### Choosing the strain along [001] under uniaxial stress that gives NbVWSi6 (P2) a wanted density

The question is at which strain along [001] under uniaxial stress the density of NbVWSi6 (P2) reaches 6.694 g/cm³, within 0.007 g/cm³. Calculations with PBE in SIESTA answer it. Calculations are available only at -2.4, -1.6, -0.8 and 0 %.

The first run is at 0 %. It gives 6.637 g/cm³. The current value is too low. From physics, stretching a crystal usually lowers its density. The search therefore moves to -1.6 %. This run gives 6.707 g/cm³. One result is above the target and one below, at -1.6 % and 0 %. The next run uses -0.8 %, a setting between them. The result is 6.672 g/cm³. The settings -1.6 % and -0.8 % are neighbours. The target of 6.694 g/cm³ lies between their results. Neither result is within the tolerance. The closer one comes from -1.6 %, with 6.707 g/cm³. A straight line between the two results reaches the target at about -1.30 %.